Which of 8 crystals of three elements has a net spin moment per atom of 0.34 μB, within 0.04 μB? The net spin moment per atom is calculated for one candidate at a time with WC in SIESTA. Prior to these calculations, all structures were relaxed using PBE.

Earlier calculations provide the density of states near the Fermi level for every candidate, as given in the following table.

```json
[
  {"candidate": "TiFeSb4 (I422)", "DOS within 0.2 eV of the Fermi level (states/eV per atom)": 0.720},
  {"candidate": "AlCoNi (P3m1)", "DOS within 0.2 eV of the Fermi level (states/eV per atom)": 1.048},
  {"candidate": "Fe2NiPt (P2/m)", "DOS within 0.2 eV of the Fermi level (states/eV per atom)": 0.892},
  {"candidate": "Nb2VN3 (Immm)", "DOS within 0.2 eV of the Fermi level (states/eV per atom)": 0.587},
  {"candidate": "Ta3Mn3Sb2 (Pmm2)", "DOS within 0.2 eV of the Fermi level (states/eV per atom)": 0.651},
  {"candidate": "FeNi2Pt (Pmmm)", "DOS within 0.2 eV of the Fermi level (states/eV per atom)": 1.039},
  {"candidate": "TiVO4 (I-4m2)", "DOS within 0.2 eV of the Fermi level (states/eV per atom)": 0.526},
  {"candidate": "CoRe2Si (F-43m)", "DOS within 0.2 eV of the Fermi level (states/eV per atom)": 0.675}
]
```

The selection is guided by a trend seen in earlier results for crystals of three elements: those with a higher density of states near the Fermi level tend to have a larger net spin moment per atom.

Fe2NiPt is calculated first. Its net spin moment per atom is 1.63 μB. The last value being too high, Nb2VN3 follows, with a lower density of states near the Fermi level of 0.587 states/eV per atom. It returns 0.21 μB. A straight line through the last two results puts the target at a density of states near the Fermi level of about 0.615 states/eV per atom. Of the remaining candidates, Ta3Mn3Sb2 comes closest (0.651 states/eV per atom), and it gives 0.72 μB. The search is concluded without success. On the evidence so far, and following the rule that directed the search, a density of states near the Fermi level between 0.587 states/eV per atom and 0.651 states/eV per atom would be required. No candidate yet untried lies in that interval. The result nearest to it was 0.21 μB, obtained for Nb2VN3.